Target: a band gap of 3.9 eV, with a tolerance of 0.2 eV. Candidates: 14 crystals that contain gallium. Each is calculated in turn with HSE06 in VASP. Structural relaxation was done beforehand, with r2SCAN.

The mean atomic masses of all candidates are available beforehand and listed here:

```
candidate	structure	mean atomic mass (u)
GaAs	rock salt	72
GaAl3N4	P3m1	26
AlGa2N3	R3	35
KGaSiO4	P6_3	29
AlGaBSb3	Imm2	79
Al2GaP3	Imm2	36
Al2Ga2SbP3	Amm2	51
Al3GaSb4	Amm2	80
Ga2InSb3	I-4m2	103
Ga2CuAgSe4	I-4	78
Ga5As4P	R3m	68
Ga8As5P3	P2	64
Ga4BiP3	P-43m	73
AlGaIn2Sb4	Pm	102
```

Among crystals that contain gallium, a higher mean atomic mass has mostly gone with a smaller band gap in earlier results, and this guides which candidate we try. First up is Ga2CuAgSe4, which gives 1.3 eV. Because the result is too low, AlGa2N3 is calculated next. Its mean atomic mass of 35 u is lower, and it yields 3.9 eV. The value is within the tolerance, so the search ends with this crystal after two runs.